Here, 8 crystals of space group Cm are candidates. One of them should have a minimum direct gap of 0.7 eV, within 0.1 eV. The candidates are calculated one by one with LDA, using VASP 6.6.1. Before these calculations, the structures had been relaxed with r2SCAN+D3(BJ).

For each candidate, the mean atomic mass is known in advance. The values are as follows.

```
candidate,mean atomic mass (u)
AlGa2In3Se3S3,70.33
Mo4SeS7,57.27
Li3AlGa2Se3S3,43.36
Ga4TeSe3,80.43
Bi3SbTe6,151.43
In2SeS,85.17
Al8Se5S3,44.18
Sn3Se5S,87.01
```

It has been found for crystals of space group Cm that, where the mean atomic mass is higher, the minimum direct gap is mostly smaller. This guides the search. A first calculation is made for Ga4TeSe3. It gives 0.5 eV. Too low a value is found. Next comes Mo4SeS7, whose mean atomic mass is lower, at 57.27 u. The result is 1.4 eV. The target is placed at a mean atomic mass of about 75.28 u by a straight line. The nearest candidate left is AlGa2In3Se3S3, with 70.33 u. It gives 0.7 eV. With this crystal, the search is complete after three runs.